Task: determine the pressure for which the minimum direct gap of KLiNb2O6 (R32) equals 4.009 eV to within 0.020 eV, using HSE06@PBE calculations in GPAW. The crystal structures had previously been relaxed with PBEsol. Restrict the search to 0, 3, 6 and 12 GPa, since these are the only settings at which runs can be carried out.

Starting at 3 GPa, the calculation gives 3.903 eV. The value is below the target. With a single run the direction is unknown, so we try 0 GPa, which gives 3.826 eV. A straight line through the last two runs reaches the target at about 7.1 GPa. The nearest available setting is 6 GPa, which gives 3.963 eV. The last step went the right way but not far enough, so we go on to 12 GPa. It gives 4.054 eV. The target of 4.009 eV falls between the results for 6 GPa and 12 GPa, which are adjacent settings, yet neither result is within the tolerance. We therefore report the closest, 12 GPa, at 4.054 eV. Linear interpolation between the two places the target at roughly 9.0 GPa.